**A chosen entropy at 298 K sought among crystals of space group P6/mmm**

Sought among 11 crystals of space group P6/mmm: an entropy at 298 K of 22.86 J/(K·mol of atoms), within 1.00 J/(K·mol of atoms). Candidates are calculated one at a time with PET-OMAD-S in UPET. Known volumes per atom of the candidates, taken from earlier calculations, are listed below.

| candidate | volume per atom (Å³) |
|---|---|
| HfNb3B8 | 9.2 |
| NbB2 | 9.1 |
| YZr3B8 | 10.5 |
| VB2 | 7.7 |
| ZrB2 | 10.1 |
| MgB2 | 9.5 |
| YZn5 | 16.2 |
| BaPd5 | 18.8 |
| Y3ZrB8 | 11.3 |
| SrZn5 | 17.8 |
| HfTa3B8 | 9.2 |

Among crystals of space group P6/mmm, those with a larger volume per atom have mostly had a higher entropy at 298 K in earlier results, which guides the search.

Candidate 1 is BaPd5, with an entropy at 298 K of 40.25 J/(K·mol of atoms). Above the target, so a smaller volume per atom is tried next. Y3ZrB8, at 11.3 Å³, gives 14.29 J/(K·mol of atoms). Since the result falls short, the next pick has a larger volume per atom: YZn5 at 16.2 Å³, yielding 36.94 J/(K·mol of atoms). Search ended without a match after three runs. The results so far and the search rule place the wanted volume per atom between 11.3 Å³ and 16.2 Å³, but no untried candidate falls in that range. Closest result: Y3ZrB8, with 14.29 J/(K·mol of atoms).